# Finding a crystal with a set mean nearest-neighbour distance among crystals of three elements

To find which of 10 crystals of three elements reaches a mean nearest-neighbour distance of 1.9362 Å within 0.0400 Å, we ran SevenNet-0 calculations in SevenNet, one candidate at a time. The candidates and their already known mean atomic masses were as follows.

```
candidate     structure  mean atomic mass (u)
YAlO3               R3m                    33
VMoSi4             C2/m                    43
TiSnSe4            Imma                    80
Ag3NO4            P-43n                    50
Zn5Te2Se3          Imm2                    82
YNiSb      half-Heusler                    90
Cs6I4O             R-3c                   120
Ga2PbTe4          I-4m2                   122
AlBN2               R3m                    16
ZrSn3O8           I-42m                    48
```

We used a trend from earlier results for crystals of three elements: those with a higher mean atomic mass mostly have a larger mean nearest-neighbour distance.

For Cs6I4O, the first candidate, the result was 3.2870 Å. The value was above the target. We moved to a lower mean atomic mass and took YAlO3 (33 u), which gave 1.9513 Å. So this was the crystal in question, found after two runs.